### Density of states near the Fermi level of NbMoS4 (single layer) as a function of biaxial strain in its plane

At which biaxial strain in its plane does the density of states near the Fermi level of NbMoS4 (single layer) equal 0.78 states/eV per atom, within 0.01 states/eV per atom? The question is answered by GFN1-xTB calculations in tblite. Results may be obtained at -2, -1, 0, +1 and +2 %, but not at intermediate or other settings.

The first run, at −2 %, gives 0.75 states/eV per atom.

The value from the first run was too low, and that run already used an extreme setting. So the search can only go one way. −1 % comes next and gives 0.78 states/eV per atom.

This satisfies the tolerance. In total the search comprised two runs.